Finding the strain along [0001] under uniaxial stress at which K2CO3 (P6_3/mmc) reaches a target minimum direct gap

At which strain along [0001] under uniaxial stress does the minimum direct gap of K2CO3 (P6_3/mmc) reach 3.29 eV, within 0.01 eV? We answer this with PBE calculations in SIESTA 5.4.2. The choice is limited to -3, -1.5, 0, +1.5 and +3 %. A run at a setting in between is not possible.

Our first calculation is at 0 %. It yields 3.42 eV.

Too high. With only one point, the direction is unclear. A run at +3 % gives 3.29 eV.

It is within the tolerance. So two runs were enough to reach the target.